At what biaxial strain in the (001) plane does ScInCu2O4 (C2/m) have a volume per atom of 12.636 Å³, within 0.020 Å³? This is determined by calculation, using LDA in VASP. For this study, calculations are possible at -3, -2, -1 and 0 % and at no other setting.

The first run, at −3 %, gives 12.436 Å³. With the current result too low, the search moves to −2 %, because stretching a crystal usually gives it more volume. The new value is 12.566 Å³. A straight line through the last two runs reaches the target at about −1.5 %. The nearest available setting is −1 %, which gives 12.686 Å³. The bracketing settings −2 % and −1 % are neighbours, and neither brings the result within tolerance of the target, which is 12.636 Å³. Of the two, −1 % is closer, at 12.686 Å³. A linear fit between them meets the target at approximately −1.4 %.